Reaching a target mean nearest-neighbour distance in CoRh2O4 (spinel) by adjusting the biaxial strain in the (001) plane

This section asks what biaxial strain in the (001) plane brings the mean nearest-neighbour distance of CoRh2O4 (spinel) to 2.030 Å. A tolerance of 0.001 Å applies, and the calculations use MACE-MPA-0 in MACE 0.3.16. The accessible settings are limited to -2, -1, 0, +1 and +2 %.

Starting at 0 %, the calculation returns 2.024 Å. So far the value is too low. The relevant fact is that stretching a crystal usually moves its atoms apart. Accordingly, +2 % is tried next. Its result is 2.036 Å. A linear estimate based on the two most recent runs gives about +1.0 %. The nearest setting available is +1 %, and the result there is 2.030 Å. This result is within the tolerance. No further run is needed.